Using PBE in VASP, we look for the pressure that brings the mean nearest-neighbour distance of ZrPbSeO2 (P4/mmm) to 2.38 Å, within 0.01 Å. Now, runs can be done at 0, 3, 6 and 12 GPa, but not at any other setting.

We start at 0 GPa, which gives 2.40 Å.

The value so far is too high, and since pressure usually brings the atoms closer together, the next setting to try is 3 GPa, which gives 2.38 Å.

That result is within the tolerance, and the search ends.